Calculations with PBE+D3(BJ) in VASP were made, one candidate at a time, to find which of 10 iodine-doped crystals that contain sulfur had a substitution energy of 0.83 eV within 0.08 eV. The table below lists the distance to the site's neighbours of each candidate, taken from earlier calculations.

```
candidate   crystal structure                                                             defect  mean distance to neighbours (Å)
Ta2Se3S                  P3m1                                          I-doped, cell of 24 atoms                            2.835
ZrSnS4                   P3m1                                          I-doped, cell of 36 atoms                            3.012
WMo3Se7S                 P3m1                                          I-doped, cell of 36 atoms                            2.766
ZrSnSe2S2                  Pm                                          I-doped, cell of 24 atoms                            3.020
Sn2TeSeS2                P3m1  I-doped, +1% biaxial strain in the (0001) plane, cell of 24 atoms                            3.090
W4SeS7                   P3m1                                          I-doped, cell of 48 atoms                            2.794
NbMo3Se4S4               P3m1                                          I-doped, cell of 36 atoms                            2.749
TaMoSe2S2                P3m1                                          I-doped, cell of 24 atoms                            2.815
BiSBr                    Pnma                                          I-doped, cell of 24 atoms                            3.094
Sb2S3                    R-3m                                          I-doped, cell of 35 atoms                            3.137
```

Among iodine-doped crystals that contain sulfur, earlier results had shown that the substitution energy was mostly lower where the distance to the site's neighbours was larger. The candidates were picked with this in mind.

I-doped Ta2Se3S came first and gave a substitution energy of -0.05 eV.

Being too low, the result pointed to a smaller distance to the site's neighbours. I-doped NbMo3Se4S4 (2.749 Å) was calculated next and gave 0.83 eV.

That result was within the tolerance, and the search among the crystals ended with this one.